Finding the biaxial strain in the (0001) plane at which SrGaSiH (P3m1) reaches a set Debye temperature

We look for the biaxial strain in the (0001) plane that brings the Debye temperature of SrGaSiH (P3m1) to 401.40 K, within 0.90 K, calculating each setting with PBEsol in Quantum ESPRESSO. We can only run the calculations at -2, -1, 0, +1 and +2 %.

Run one is at −1 %. It gives 410.66 K. That is too high. One run does not show which way to go, so a second run follows at 0 %. It gives 406.39 K. Following a straight line through the two latest results, the target should lie near +1.2 %. The run at +1 %, the nearest setting, gives 401.80 K. The result matches the target within the tolerance, so we stop here.